A search over crystals of three elements for a set density

Which crystal has a density of 2.6 g/cm³, within 0.3 g/cm³? There are 12 crystals of three elements to choose from. We calculate the density for one at a time, with MACE-MPA-0 in MACE.

The table lists the known mean atomic mass of each candidate.

| candidate | structure | mean atomic mass (u) |
|---|---|---|
| TaNb3O8 | C2/m | 49.0 |
| FeNi2Sn3 | Cmmm | 88.2 |
| HfNbC2 | R-3m | 73.9 |
| Zr2HfN3 | P2/m | 67.2 |
| TlAgTe | P4/nmm | 146.6 |
| Si2N2O | Cmc2_1 | 20.0 |
| CaZnO2 | I4_1/amd | 34.4 |
| Si2Bi2O | I4/mmm | 98.0 |
| In2Au2Pd | P-3m1 | 146.0 |
| Ga3InN4 | P3m1 | 47.5 |
| Ge5SnN8 | R-3m | 42.4 |
| Cr2MoO9 | Cmmm | 28.7 |

Earlier results for crystals of three elements show that those with a higher mean atomic mass mostly have a higher density. We use this to choose the next candidate.

The search begins with Zr2HfN3, which gives 9.3 g/cm³.

This is too high. So we pick a crystal with a lower mean atomic mass: Si2N2O, with 20.0 u. It gives 2.7 g/cm³.

This crystal meets the target of 2.6 g/cm³. We stop after two runs.